### Identifying a crystal with a specified band gap among crystals of space group P-43m that contain carbon

This section searches 8 crystals of space group P-43m that contain carbon for a band gap of 3.4 eV, with a tolerance of 0.1 eV. The band gap of each candidate is computed in turn with VASP at the LAK level.

From earlier calculations, the volume per atom of each candidate is known. The values are given in the following table.

| candidate | volume per atom (Å³) |
|---|---|
| Sn3C5 | 13.3 |
| SnC7 | 8.3 |
| Ge3C5 | 10.6 |
| SiC7 | 6.9 |
| Si3C5 | 9.2 |
| GeC7 | 7.3 |
| Si3SnC4 | 11.8 |
| SiSn3C4 | 14.8 |

The choice was guided by earlier results for crystals of space group P-43m that contain carbon, in which a larger volume per atom mostly comes with a smaller band gap.

Ge3C5 is calculated first. Its band gap is 1.4 eV.

The result is too low, so a crystal with a smaller volume per atom is chosen next: SiC7, with 6.9 Å³. It gives 3.4 eV.

The search ends here, as this crystal fits the target. In total, two runs were made.